Using Quantum ESPRESSO 7.5 with PBEsol, we search for the share of Ti replaced by Al at which the bulk modulus of TiB2 (P6/mmm) equals 243 GPa, allowing 4 GPa. Runs can be performed at 0, 33.3, 66.7 and 100 %, but not at any intermediate setting.

The first calculation, at 0 %, yields 266 GPa. The first run used an end setting of the range and gave a value that is too high, so only settings on one side remain. We therefore continue with 33.3 %, which gives 242 GPa.

The result falls within the tolerance, and no further runs are needed. Interpolated between the runs, 243 GPa is reached at roughly 31.9 %.